The candidates are 13 crystals of space group I-4. The goal is a band gap of 2.59 eV, within 0.20 eV. Each candidate is calculated separately with HSE06@PBE in GPAW. PBEsol was used for an earlier relaxation of the crystal structures.

The mean atomic mass of every candidate is already known and is listed below.

| candidate | mean atomic mass (u) |
|---|---|
| ZrSi4C5 | 26.36 |
| Al4SbAs2P | 51.31 |
| Zn5Te4Se | 91.63 |
| BaSrMo2O8 | 45.40 |
| ZrHf5N8 | 78.27 |
| TlAsO4 | 57.22 |
| Zr2HfGeO8 | 46.80 |
| MgZnCd2Te4 | 103.11 |
| Li3AgH8N4 | 12.05 |
| CsP4F13 | 27.99 |
| Zr2HfSnO8 | 50.64 |
| MgAg2SiS4 | 49.55 |
| SrCaSnPbO6 | 54.96 |

For crystals of space group I-4, earlier results show a trend. Where the mean atomic mass is higher, the band gap is mostly smaller. The choice of candidates follows this trend.

The search starts with Li3AgH8N4. The result is 3.22 eV. Since the value is too high, the next crystal needs a higher mean atomic mass. ZrSi4C5 has a mean atomic mass of 26.36 u. Its calculated value is 2.57 eV. This is the crystal the search was looking for. It was found after two runs.